**Tuning the mean nearest-neighbour distance of Zr3Cu (Cu3Au type) through the strain along [111] under uniaxial stress**

In this exercise we ask at which strain along [111] under uniaxial stress the mean nearest-neighbour distance of Zr3Cu (Cu3Au type) reaches 3.031 Å, within 0.001 Å. We answer the question with MEAM calculations in LAMMPS 22 Jul 2025. The calculations in this exercise can only be run at the following settings: -1.5, -1, -0.5 and 0 %.

Our first run is at 0 %, and it comes out at 3.057 Å. Since the value is too high and stretching a crystal usually moves its atoms apart, there is no need to test settings on the other side. The next run, at -1 %, produces 3.039 Å.

A linear estimate from the last two runs puts the target at roughly -1.44 %. The nearest setting available is -1.5 %, which gives 3.031 Å. This result is within the tolerance, which completes the search.

Here are all the runs from this section, listed in the order they were carried out.

| strain (%) | mean nearest-neighbour distance (Å) |
|---|---|
| 0 | 3.057 |
| -1 | 3.039 |
| -1.5 | 3.031 |